The task is to find which of 12 crystals that contain phosphorus reaches a band gap of 1.75 eV ±0.07 eV. Candidates are run one by one with r2SCAN in VASP. The structures were relaxed with PBEsol beforehand.

Candidates and their known mean atomic mass:

```
candidate  structure  mean atomic mass (u)
AuAsP2O7          C2                    41
Cd3P2       P4_2/nmc                    80
BaPBr             Cc                    83
TaNbP2            Cm                    84
GaP             Pa-3                    50
Ga4InP5          R3m                    55
Al2GaAsP2       Imm2                    43
Na3Ag3P2        Pmmm                    57
FeCoP           Pnma                    49
HgP2        P6_3/mmc                    88
Al3As2P        I-4m2                    44
Ni3Mo2P     P6_3/mmc                    66
```

The choice uses a trend from earlier results for crystals that contain phosphorus: where the mean atomic mass is higher, the band gap is mostly smaller.

The first candidate is Ga4InP5, with a band gap of 1.54 eV. Too low. A lower mean atomic mass should help, so the next candidate is GaP, with a mean atomic mass of 50 u. It gives 0.55 eV. That went against the rule of thumb: GaP is further from the target, so more than the mean atomic mass matters. As the value fell short of the target, AuAsP2O7, whose mean atomic mass is lower at 41 u, was calculated next and gave 2.41 eV. Linear estimate: the target sits at a mean atomic mass near 44 u. Of the remaining candidates, Al3As2P (44 u) is closest, giving 1.80 eV. 1.80 eV for Al3As2P is close enough to 1.75 eV. That took four runs.